This section describes how I searched 16 crystals that contain aluminium for a lattice thermal conductivity at 300 K of 13 W/(m K) (within 2 W/(m K)), computing the lattice thermal conductivity at 300 K for each candidate in turn with r2SCAN in the unnamed code. For all candidates, the mean atomic mass is known beforehand. The values are listed below.

| candidate | structure | mean atomic mass (u) |
|---|---|---|
| Al2SbAs | Pmn2_1 | 62.66 |
| AlGaIn4P6 | P3m1 | 61.82 |
| AlGa3P4 | R3m | 45.01 |
| Al2In3P5 | R3m | 55.33 |
| Al5InAs6 | P3m1 | 58.27 |
| Ga3AlAs4 | R3m | 66.98 |
| AlP | zinc blende | 28.98 |
| Al4GaP5 | I-4 | 33.25 |
| GaAlP2 | I-42d | 39.66 |
| Al5InAs6 | C222 | 58.27 |
| AlGa2InP4 | Amm2 | 50.64 |
| AlGaIn2N4 | R3m | 47.80 |
| AlCuSe2 | I-42d | 62.12 |
| AlGa2In2Sb5 | R3m | 100.49 |
| AlGaSbP | P3m1 | 62.36 |
| Al3InSb4 | Amm2 | 85.35 |

I picked the next candidate using a trend seen in earlier results for crystals that contain aluminium, where those with a higher mean atomic mass mostly have a lower lattice thermal conductivity at 300 K. The lattice thermal conductivity at 300 K of Al2In3P5, the first candidate, is 29 W/(m K). Since the result exceeds the target, the next candidate has a higher mean atomic mass. I took Ga3AlAs4 (66.98 u) and obtained 35 W/(m K). The result of Ga3AlAs4 departs from the expected trend and moves away from the target, so more than the mean atomic mass is involved. The search went on. To bring the result down, I turned to Al3InSb4, which has a higher mean atomic mass of 85.35 u. Its result is 22 W/(m K). A linear estimate from the last two points gives a mean atomic mass of about 98.07 u, so I chose AlGa2In2Sb5, whose mean atomic mass of 100.49 u is the nearest among the remaining candidates. This gives 13 W/(m K). With this result, the crystal meets the target value 13 W/(m K), and no further candidates were needed.